For Ta2O5 (Cmmm), the task is to tune the strain along [100] under uniaxial stress until the mean nearest-neighbour distance is 1.9287 Å to within 0.0008 Å. The calculations were done with PET-OMAD-S in UPET 0.3.1. We can only run at -3, -1.5, 0, +1.5 and +3 %, which means the closest match among those is the best we can report.

The first run, at 0 %, gives 1.9351 Å. As the value is too high and stretching a crystal usually moves its atoms apart, the search shifts to -3 %. That run gave 1.9265 Å. The results at -3 % and 0 % bracket the target. Running at -1.5 %, between the two, gives 1.9306 Å. That's where the search stops, with no setting inside the tolerance. The target, 1.9287 Å, lies between what -3 % and -1.5 % give, and those two are neighbours. -1.5 % is the closer of the pair at 1.9306 Å, and linear interpolation puts the crossing near -2.2 %.